The volume per atom of CuBiSCl2 (Cmcm) should come to 22.32 Å³, give or take 0.02 Å³. We vary the strain along [010] under uniaxial stress and compute the volume per atom with PBE in VASP 6.6.1. Calculations exist for -3, -2, -1 and 0 % and for no other settings.

First run: -2 %, giving 22.45 Å³. Because stretching a crystal usually gives it more volume, a result that is too high calls for a move toward -3 %. That run gives 22.33 Å³. That matches 22.32 Å³ within the tolerance, and the search is done.